Films with (010) faces screened for a given electron affinity

The question is which of 12 films with (010) faces has an electron affinity of 4.5 eV, within 0.1 eV. The electron affinity is calculated for one candidate at a time with HSE06@PBE in GPAW 26.7.0. The calculations were done on structures that had previously been relaxed with PBE. For reference, band gap is listed below for all candidates, taken from calculations made earlier.

| candidate | crystal structure | film | band gap (eV) |
|---|---|---|---|
| Al2GaIn2P5(010) | Cm | 6.0 Å | 1.327 |
| ZrO2(010) | P2_1/c | 7.9 Å | 3.579 |
| MgSiN2(010) | Pna2_1 | 9.7 Å | 4.169 |
| Al6As5P(010) | Cm | 12.1 Å | 1.721 |
| AlGaIn2As4(010) | Cm | 10.5 Å | 1.407 |
| Ca2PbO4(010) | Pbam | 9.9 Å | 2.782 |
| RbAlO2(010) | Pna2_1 | 8.0 Å | 4.343 |
| LuTaO4(010) | C2/c | 10.9 Å | 5.561 |
| Ga4As3P(010) | Cm | 6.0 Å | 0.956 |
| SiO2(010) | Pna2_1 | 14.3 Å | 5.622 |
| HfO2(010) | Pca2_1 | 15.2 Å | 5.285 |
| AlIn2As2P(010) | Cm | 4.2 Å | 2.457 |

Previous calculations on films with (010) faces mostly show a smaller electron affinity for those with a larger band gap. The search was guided accordingly. The search is started with LuTaO4(010). Its electron affinity is found to be 2.9 eV. With the result below the target, Ca2PbO4(010) is calculated next, as its band gap of 2.782 eV is smaller. This yields 3.5 eV. Too low a value is found, so the search moves to a smaller band gap. For Al2GaIn2P5(010), with 1.327 eV, 4.6 eV is obtained. With this, the sought crystal is found, and no further candidates were calculated.